Which strain along [001] under uniaxial stress brings the mean nearest-neighbour distance of CdTe (zinc blende) to 2.821 Å, give or take 0.001 Å? The answer comes from Stillinger-Weber calculations in LAMMPS 22 Jul 2025. Results are available for -1.6, -0.8, 0, +0.8 and +1.6 %, and nowhere in between.

First, at -1.6 %: 2.812 Å. The value so far is too low. Since stretching a crystal usually moves its atoms apart, the next run uses 0 %, which gives 2.817 Å. Drawing a straight line through the last two results puts the target near +1.28 %. The closest setting on offer, +1.6 %, gives 2.823 Å. A linear estimate from the previous two runs gives about +1.07 %. Next comes +0.8 %, the nearest available setting, with 2.820 Å. Since this lies within the tolerance of the target, no further runs are needed.